For PbTe (rock salt), I want the pressure that puts the volume per atom at 34.20 Å³, within 0.20 Å³. The runs use SevenNet-l3i5 in SevenNet. Only the settings 0, 1.5, 3 and 6 GPa can be calculated here.

At 0 GPa, the first result is 35.41 Å³. Because pressure lowers the volume per atom and the current value is too high, the next setting to try is 3 GPa. It gives 33.17 Å³. A straight line through the last two runs reaches the target at about 1.6 GPa. The nearest available setting is 1.5 GPa, which gives 34.19 Å³. It meets the target of 34.20 Å³ within the tolerance, so I made no further runs.